# A target ionisation energy among films with (110) faces

Here 12 films with (110) faces are searched for an ionisation energy of 6.55 eV, within 0.08 eV, with one candidate at a time calculated by PBEsol in GPAW. The table below summarises the mean nearest-neighbour distance of the candidates, known from earlier calculations.

```
candidate      crystal structure                    film  mean nearest-neighbour distance (Å)
ZnGeP2(110)                I-42d                   7.7 Å                                 2.30
TiO2(110)               I4_1/amd                   6.7 Å                                 1.85
GaAs(110)            zinc blende                  16.3 Å                                 2.45
InAs(110)            zinc blende                  10.8 Å                                 2.62
GeS2(110)                  I-42d                  11.8 Å                                 2.19
CuCl(110)            zinc blende                   3.8 Å                                 2.21
CdS(110)             zinc blende                  10.4 Å                                 2.48
Ga2GeS(110)                I-42d                  11.9 Å                                 2.41
CuI(110)             zinc blende                   4.2 Å                                 2.50
Al7As5P2(110)                  –  14 Å, P at the surface                                 2.41
Lu2Si2O7(110)               C2/m                  15.9 Å                                 1.74
GeSnTeSe(110)               P4mm                   8.9 Å                                 2.71
```

Earlier results for films with (110) faces show that those with a larger mean nearest-neighbour distance mostly have a lower ionisation energy, which guides the choice among these candidates.

To begin with, CuCl(110) is calculated and yields 4.74 eV. That is too low, so a crystal with a smaller mean nearest-neighbour distance comes next: Lu2Si2O7(110), whose mean nearest-neighbour distance is 1.74 Å. It gives 6.65 eV. On a straight line through the two latest results, the target lies near a mean nearest-neighbour distance of 1.76 Å. Among the remaining candidates, TiO2(110) (1.85 Å) is closest and yields 6.54 eV. The crystal thus meets the target within the tolerance, and the search ended.